An effective electron mass of 0.11 mₑ, within 0.01 mₑ, is sought among 9 crystals of space group P4/mmm. For this purpose, the candidates are calculated individually with VASP at the PBE level.

Values of band gap from earlier calculations are given below for all candidates.

| candidate | band gap (eV) |
|---|---|
| Ca2ZrSnO6 | 2.5 |
| Ba2SrHf3O9 | 3.6 |
| LaLuAl2O6 | 3.2 |
| Sr3Zr2HfO9 | 3.4 |
| RbYHf2O6 | 3.0 |
| LiTlBr2 | 1.9 |
| ZrGe2SnO6 | 1.5 |
| NaSnBr2Cl | 0.5 |
| RbLaSn2O6 | 1.0 |

In earlier results for crystals of space group P4/mmm, the band gap and the effective electron mass mostly increase together. This relation, limited to crystals of space group P4/mmm, served as a guide in the search.

The calculation for Ba2SrHf3O9, chosen as the first candidate, gives 0.48 mₑ. Since the value is too high, the search moves to a smaller band gap. For RbLaSn2O6, with 1.0 eV, 0.18 mₑ is obtained. A crystal with a smaller band gap is required because the result lies above the target. NaSnBr2Cl, with a band gap of 0.5 eV, is calculated next and gives 0.11 mₑ. For NaSnBr2Cl, the calculated 0.11 mₑ meets the target of 0.11 mₑ, so no further candidates are calculated.